**Going through crystals that contain phosphorus to hit a chosen Debye temperature**

Here we have 8 crystals that contain phosphorus, and we want the one whose Debye temperature is 1115.1 K, within 20.0 K. We'll compute Debye temperature candidate by candidate with PET-MAD-S 1.6 in UPET 0.3.1.

For guidance, this is the known mean atomic mass of each candidate:

```
candidate	mean atomic mass (u)
Al7GaP4N4 (P1)	27.41
In5SbP4 (Imm2)	81.98
Ga4Sb2AsP (P3m1)	78.54
Al8Sb4As3P (I-4m2)	59.91
Al6SbAs3P2 (P3m1)	47.53
Nb4P4SeS3 (C2)	55.89
Al2Ga2InP5 (R3m)	46.31
B6P5N (P31m)	19.48
```

So to pick the next candidate, we lean on what earlier results show for crystals that contain phosphorus: those with a higher mean atomic mass mostly have a lower Debye temperature. We begin with In5SbP4 and get a Debye temperature of 260.9 K. This is too low. A crystal with a lower mean atomic mass is next. This is B6P5N, with a mean atomic mass of 19.48 u. It gives 1125.1 K. That's within the tolerance of the target, so we have found our crystal.